**Search over biaxial strain in the (0001) plane for the target minimum direct gap of AlGaCu2O4 (P-3m1)**

Runs with LDA in FLEUR determine at which biaxial strain in the (0001) plane the minimum direct gap of AlGaCu2O4 (P-3m1) equals 2.152 eV, within 0.005 eV. All calculations use structures relaxed beforehand with r2SCAN. The search is limited to the settings -0.8, 0, +0.8 and +1.6 %.

The first run, at 0 %, gives 2.120 eV. The value lies below the target. A single run gives no direction, so we try −0.8 % next and obtain 2.150 eV. This lies within the tolerance of the target, so the search ends here.